Target: a maximum zone-centre phonon frequency without LO shift of 574.02 cm⁻¹ within 20.00 cm⁻¹, among 15 crystals of three elements. Each candidate is calculated in turn with PBEsol in the unnamed code.

Below are the bulk moduli of all candidates, as calculated earlier.

| candidate | structure | bulk modulus (GPa) |
|---|---|---|
| Pb6As3P | R-3m | 44.3 |
| Hf2CN4 | P-3m1 | 177.1 |
| Lu4As3P | Pm-3m | 89.7 |
| AuRhSn2 | P-3m1 | 122.8 |
| TiVB2 | P4/mmm | 214.1 |
| CoCuSn4 | P4/mmm | 89.2 |
| SrLiP | P-62m | 46.4 |
| BaW2O6 | C2/m | 104.2 |
| KAsO2 | R-3m | 95.6 |
| Al5AsP4 | Imm2 | 83.8 |
| Mg4NiO5 | C2/m | 167.7 |
| TaCo2N3 | C2/m | 317.0 |
| SrCaSb | I4/mmm | 34.4 |
| ZrTiSi | P4/nmm | 142.0 |
| MnAl2Si | P6_3/mmc | 149.0 |

In earlier results for crystals of three elements, bulk moduli and maximum zone-centre phonon frequencies without LO shift mostly rise together: a higher bulk modulus usually means a higher maximum zone-centre phonon frequency without LO shift. This guides the choice. First candidate: CoCuSn4, 187.18 cm⁻¹. Below the target, so a higher bulk modulus is tried next. MnAl2Si, at 149.0 GPa, gives 410.69 cm⁻¹. The last two results, joined linearly, point to a bulk modulus of about 192.7 GPa. Of those left, Hf2CN4 is closest (177.1 GPa). Result 2086.36 cm⁻¹. Above the target, so a lower bulk modulus is tried next. Mg4NiO5, at 167.7 GPa, gives 570.52 cm⁻¹. Close enough to 574.02 cm⁻¹, so this is the crystal sought.